Search over biaxial strain in the (0001) plane for a chosen band gap of GaAlN2 (P3m1)

Aim of these runs: find the biaxial strain in the (0001) plane at which the band gap of GaAlN2 (P3m1) comes to 2.610 eV within 0.007 eV. Method: PBE, program: the unnamed code. My calculations are restricted to -2, -1, 0, +1 and +2 %, so the answer has to come from those runs.

Starting point: 0 %, giving 2.579 eV.

Too low, and the direction is unknown after one run. Second run at -2 %: 2.630 eV.

The linear estimate from the last two runs is about -1.2 %. Nearest setting available: -1 %. Result: 2.612 eV.

Close enough to 2.610 eV. I stop the search after three runs.